Search among crystals of three elements for a wanted formation energy

Which of 8 crystals of three elements has a formation energy of -1.0452 eV/atom, within 0.0800 eV/atom? To answer this, the formation energy was calculated for one candidate at a time with MACE-MPA-0 in MACE.

The mean nearest-neighbour distance of each candidate, known from earlier calculations, is listed in the following table.

```
candidate         mean nearest-neighbour distance (Å)
LuAuGe (P6_3mc)                                2.7369
SrCuO2 (P4/mmm)                                2.1404
CdSiN2 (P-6m2)                                 2.1701
HfSi3O8 (C222)                                 1.8137
Zr3C2N (P6_322)                                2.3336
Cu3AgRh2 (Pm)                                  2.6152
AuSbTe2 (R-3m)                                 3.0043
CsZn4P3 (P4/mmm)                               2.6102
```

The choice of candidates was guided by earlier results for crystals of three elements, in which those with a larger mean nearest-neighbour distance mostly show a higher formation energy.

To begin, HfSi3O8 is taken, giving a formation energy of -2.8655 eV/atom. Since the value is below the target, the next choice is CsZn4P3, whose mean nearest-neighbour distance is larger at 2.6102 Å. The result is -0.3149 eV/atom. A linear estimate from the last two results places the target near a mean nearest-neighbour distance of 2.3821 Å, so Zr3C2N, at 2.3336 Å the closest among those left, is calculated next. It yields -1.0871 eV/atom. The search thus ends with this crystal, which meets the target within the tolerance.